Finding a crystal with a wanted defect formation energy among point defects in crystals that contain nitrogen

Using VASP 6.6.1 with r2SCAN, the defect formation energy is calculated for one candidate at a time, to find which of 11 point defects in crystals that contain nitrogen has a value of 1.00 eV, within 0.20 eV. The table below lists the outward shift of the neighbours of each candidate, taken from earlier calculations.

```
candidate   crystal structure                                              defect  mean outward shift of neighbours (Å)
TiMoN                    P3m1                         N vacancy, cell of 26 atoms                                 0.068
Sc3GaN4                P4/mmm   Ga-on-Sc antisite (site 2 of 2), cell of 32 atoms                                −0.017
HfTi2N3                 P-3m1                        Hf vacancy, cell of 23 atoms                                 0.081
Al5InN6                    R3          Al vacancy (site 2 of 3), cell of 23 atoms                                 0.211
Hf2Ti2CN3                 R3m   Hf-on-Ti antisite (next to 6 N), cell of 32 atoms                                 0.026
SrN2                   I4/mmm                        Sr vacancy, cell of 23 atoms                                 0.047
Zr2Hf3N5                 R-3m                        Zr vacancy, cell of 29 atoms                                 0.057
HfTi3N4                 Pm-3m                 Ti-on-Hf antisite, cell of 32 atoms                                −0.026
SiGe3Sn2N8                 Pm   Si-on-Ge antisite (site 1 of 3), cell of 28 atoms                                −0.091
Zr2TaC2N               I4/mmm                         N vacancy, cell of 29 atoms                                 0.090
Hf4CN3                   Cmmm  Hf vacancy (next to 1 C and 5 N), cell of 31 atoms                                 0.111
```

Among point defects in crystals that contain nitrogen, a larger outward shift of the neighbours has mostly been found together with a higher defect formation energy in earlier results, so this helped decide which candidate to try next.

Starting with the N vacancy in Zr2TaC2N, the defect formation energy comes out as 2.43 eV.

Since the result is above the target, a crystal with a smaller outward shift of the neighbours is chosen next. This is the Zr vacancy in Zr2Hf3N5, whose outward shift of the neighbours is 0.057 Å, and it gives 2.14 eV.

The last two results give a straight line. The target lies at an outward shift of the neighbours of about −0.073 Å. Of the candidates left, the Si-on-Ge antisite in SiGe3Sn2N8 is closest (−0.091 Å). It gives −2.74 eV.

A linear estimate points to an outward shift of the neighbours of about 0.022 Å. Among the remaining crystals, the Hf-on-Ti antisite in Hf2Ti2CN3 is closest (0.026 Å). For it, −0.16 eV is found.

Since the result is below the target, a crystal with a larger outward shift of the neighbours is chosen next. This is the Sr vacancy in SrN2, whose outward shift of the neighbours is 0.047 Å, and it gives 1.02 eV.

This matches the target of 1.00 eV within the tolerance, so the search among the crystals ends here.